I want to find, among 14 crystals that contain gallium, one with an effective electron mass of 0.675 mₑ within 0.020 mₑ. Each candidate is calculated separately with WC in SIESTA.

From earlier calculations, the candidates have the following band gaps.

\begin{tabular}{lr}
\hline
candidate & band gap (eV) \\
\hline
SrLaGaO4 (I4mm) & 3.292 \\
GaAlP2 (P-4m2) & 1.470 \\
AlGa3In2N6 (P31m) & 1.222 \\
Al2Ga3InP6 (P3m1) & 0.945 \\
Ga4As3F3 (Cm) & 0.666 \\
Ga2HgTe4 (I-4) & 0.744 \\
ScGa2InSe6 (R3) & 0.437 \\
Ga2HgSe4 (I-4) & 0.949 \\
AlGaAg2S4 (I-4) & 1.485 \\
GaAgO2 (R-3m) & 0.583 \\
Al3GaS6 (R3) & 1.798 \\
GaInHgTe4 (I-4) & 0.321 \\
GaInS3 (Cc) & 1.149 \\
AlGa6As3P4 (R3m) & 0.964 \\
\hline
\end{tabular}

Among crystals that contain gallium, a larger band gap has mostly gone with a larger effective electron mass in earlier results, and this guides my choice. I start with SrLaGaO4, whose effective electron mass comes out as 0.707 mₑ. To bring the value down I need a smaller band gap, so I calculate Al3GaS6 (1.798 eV) and find 0.675 mₑ. With this I have found the crystal for the target of 0.675 mₑ after two runs.